## Tuning the transverse strain of CdSe (wurtzite) by strain along [0001] under uniaxial stress

Calculations with PBEsol in GPAW 26.7.0 are used to find a suitable strain along [0001] under uniaxial stress for CdSe (wurtzite). The target is a transverse strain of 0.5 %. The tolerance is 0.1 %. Runs are possible only at the following settings: -3, -1.5, +1.5 and +3 %.

The starting setting is +1.5 %. The calculated value there is −0.5 %. The current value is too low. It is known that a crystal that is stretched in one direction usually shrinks across it. The search therefore moves to −3 %, which gives 1.0 %. The linear estimate through the two latest points is −1.5 %. Rounded to an available setting, this is −1.5 %. The calculation there gives 0.5 %. This meets the tolerance. The workflow ends the search.